The question was at which strain along [1-100] under uniaxial stress the volume per atom of BaTiO3 (P6_3/mmc) reaches 13.253 Å³, within 0.010 Å³. It was answered by calculations with rigid-ion Morse in LAMMPS. The answer has to be looked for among -2, -1, 0, +1 and +2 %, since runs are possible at these settings only.

The first run, at 0 %, gave 13.311 Å³.

Because the result so far was too high and stretching a crystal usually gives it more volume, −1 % was chosen next. It gave 13.247 Å³. This lies within the tolerance, and the search was stopped after two runs.